Using r2SCAN+rVV10 in VASP, we look for the biaxial strain in the (0001) plane at which BN (P6_3/mmc) reaches a volume per atom of 8.8 Å³, allowing a deviation of 0.1 Å³. It is worth keeping in mind that the runs are limited to a fixed set of settings, namely -4.5, -3, -1.5 and 0 %.

The first run, at -3 %, gives 8.3 Å³. As stretching a crystal usually gives it more volume, and the present value is too low, the search moves towards 0 %. With this setting we obtain 8.8 Å³. This agrees with the target within the tolerance, which concludes the search.